Here we search for the strain along [0001] under uniaxial stress that brings the band gap of Al5GaN6 (P3m1) to 3.577 eV, to within 0.020 eV. Each trial is a calculation with PBEsol in VASP. Only -2.4, -1.2, 0, +1.2 and +2.4 % are available as settings for the runs, and any answer must be chosen from among them.

We begin with a first run at 0 %, which gives 3.419 eV.

The value falls short of the target, but we need a second point to see the trend. At -2.4 % we obtain 3.571 eV. The result lies within the tolerance, which means the search is finished. Reaching 3.577 eV took two runs.